Controlling the electron affinity of SiGe (zinc blende) by thickness of a hydrogen-capped film with (110) faces

At what thickness of a hydrogen-capped film with (110) faces does the electron affinity of SiGe (zinc blende) reach 3.302 eV within 0.020 eV? Runs with r2SCANh in the unnamed code settle this. Structural relaxation preceded these calculations and used PBE. Calculations are available only at 5.9, 9.9, 13.9 and 17.8 Å, so the answer must be chosen from these settings.

In the first run, at 13.9 Å, the value obtained is 3.227 eV.

This is too low, and one run does not show which way to go, so a second run follows at 17.8 Å. It gives 3.297 eV.

The target of 3.302 eV is thereby reached within the tolerance, after two runs in total.